# Which share of Cl replaced by Br gives LiCl (rock salt) the wanted bulk modulus

At which share of Cl replaced by Br does the bulk modulus of LiCl (rock salt) reach 30.1 GPa, within 0.4 GPa? We answer this with r2SCAN calculations in GPAW. The available runs cover 0, 25, 50, 75 and 100 % and no other settings.

The first run, at 50 %, gives 31.6 GPa. To find the direction after a result above the target, we run at 75 % and obtain 29.9 GPa.

This value falls within the tolerance, and the search concludes. An interpolation between the runs places a value of exactly 30.1 GPa near 72.1 %.